The question is at which pressure the lattice parameter c of Nd2TiZnO6 (P4/mmm) reaches 7.80 Å, within 0.01 Å. I answer it with PBEsol calculations in VASP. My calculations are restricted to the settings 0, 5, 10 and 15 GPa, so I cannot evaluate any value in between.

My first calculation is at 0 GPa, with a result of 7.88 Å. So far the value is too high. It is known that pressure usually shortens the lattice parameters. I therefore choose 5 GPa as the next setting and obtain 7.80 Å. The result lies within the tolerance. I end the search after two runs.